Screening crystals of space group P-4m2 for a target band gap

Problem: which of 15 crystals of space group P-4m2 has a band gap of 4.179 eV, within 0.100 eV? The band gap is calculated for one candidate at a time with PW91 in GPAW. For each candidate, the volume per atom from earlier calculations is listed here.

| candidate | volume per atom (Å³) |
|---|---|
| Mg2SnP2 | 21.4 |
| In2SbN | 24.6 |
| Zr3HfS8 | 20.7 |
| Zn2SeS | 21.7 |
| Cd2SeS | 27.6 |
| Si3Ge | 21.2 |
| AlInP2 | 23.4 |
| In4SbAsP2 | 29.3 |
| Zr3HfSe8 | 24.1 |
| GaAlP2 | 21.1 |
| In2SbAs | 32.6 |
| SiGe2Sn | 25.6 |
| Zr3HfO8 | 11.4 |
| Mg2SeS | 24.9 |
| In2AsN | 21.9 |

Here we rely on earlier results for crystals of space group P-4m2, in which a larger volume per atom mostly goes together with a smaller band gap. For AlInP2, the first candidate, the result is 1.557 eV. To bring the value up, the next candidate has a smaller volume per atom: Zr3HfO8 (11.4 Å³). It returns 4.138 eV. The search ends with Zr3HfO8 at 4.138 eV, after two runs.